Tuning the longitudinal speed of sound of AlAgSiTe4 (I-4) by share of Te replaced by Se

We want the share of Te replaced by Se at which AlAgSiTe4 (I-4) has a longitudinal speed of sound of 3.52 km/s, with a tolerance of 0.02 km/s. Each run is a PET-OMAD-S calculation in UPET. For this question, the set of allowed settings is fixed: 0, 25, 50, 75 and 100 %.

The first setting tried is 100 %, which gives 3.65 km/s. The result of the first run, made at the edge of the range of settings, was above the target. This leaves settings on one side only. Of these, 75 % is run next, with the result 3.53 km/s. This is within the tolerance, so the search ends.